**Which thickness of a film with (11-20) faces gives GaAlN2 (R3m) the wanted electron affinity**

Runs with PBE in CP2K 2026.2 determine at which thickness of a film with (11-20) faces the electron affinity of GaAlN2 (R3m) equals 3.60 eV, within 0.02 eV. The crystal structures come from a prior relaxation with PBEsol. For this question, the workflow performs runs at 4.7, 6.3, 7.8 and 9.4 Å and at no intermediate setting.

Starting at 7.8 Å, the calculation gives 3.68 eV.

This is too high, and one run does not show which way to move, so the second run goes to 6.3 Å. It gives 3.70 eV.

The last step went the wrong way, so the next run moves to the other side, to 9.4 Å. It gives 3.61 eV.

The result matches the target of 3.60 eV within the tolerance, and the search stops after three runs.